PBE calculations in VASP are run on 9 films with (010) faces, one at a time, until one shows an electron affinity of 2.0 eV within 0.1 eV. Before these calculations, the structures were relaxed with PBEsol.

Earlier calculations give the band gap of each candidate:

```
candidate	crystal structure	film	band gap (eV)
Ta2O5(010)	Pmmn	19.5 Å	1.036
NbGaO4(010)	Cmmm	10.0 Å	1.722
SrSiN2(010)	P2_1/c	7.3 Å	1.857
Li3AuS2(010)	Ibam	16.9 Å	2.071
Ge3Sn2Te3Se2(010)	Cm	4.2 Å	0.505
MgGeN2(010)	Pna2_1	16.6 Å	2.276
Si4GeC(010)	Imm2	3.6 Å	0.194
Li2AlGaO4(010)	C2/m	7.1 Å	2.670
SbPO4(010)	P2_1/m	18.2 Å	3.638
```

Earlier calculations on films with (010) faces show band gaps and electron affinities mostly moving in opposite directions: a larger band gap tends to come with a smaller electron affinity. The search relies on this.

The first calculation, for Ge3Sn2Te3Se2(010), gives an electron affinity of 3.8 eV. Since the value exceeds the target, we pick Li3AuS2(010), with a larger band gap of 2.071 eV. Its result is 2.0 eV. That matches the target of 2.0 eV, and the search among the crystals stops here.